We looked for the strain along [010] under uniaxial stress that brings the uniaxial stress of GaIn3Sb2As2 (Pmm2) to -0.6 GPa, with a tolerance of 0.1 GPa, using PET-OMat-S in UPET 0.3.1. Only the settings -1, -0.5, +0.5 and +1 % were possible for the runs.

The first run, at +1 %, gives 0.6 GPa. So far the value is too high. We know that more stretching needs more tensile stress, so the next step was +0.5 %, which gave 0.3 GPa. A straight line through the last two runs reaches the target at about -1.00 %. The nearest setting we can use is -1 %, and it gives -0.6 GPa. That lies within the tolerance of the target, so no more runs are needed.

All of the runs described so far are summarised in the table below, in the order in which they were made.

```
strain (%),uniaxial stress (GPa)
1,0.6
0.5,0.3
-1,-0.6
```